Finding the share of Nb replaced by Bi that gives NbN (WC type) a chosen lattice parameter a

The share of Nb replaced by Bi is adjusted until the lattice parameter a of NbN (WC type) lies within 0.0050 Å of 3.0283 Å. Each run uses PBEsol as implemented in VASP. The search is restricted to 0, 5.56, 12.5 and 25 %, since runs are possible at these settings alone.

A first calculation is made at 0 %. It yields 2.9338 Å. The first run was made at an extreme setting. Its result was too low. This left only the settings on one side as candidates. The next choice was 12.5 %, which gave 2.9779 Å. The last two runs suggest, by a linear estimate, a setting of about 26.8 %. The closest available one is 25 %. It gives 3.0317 Å. The target was 3.0283 Å, and this result lies within the tolerance. The search therefore ends.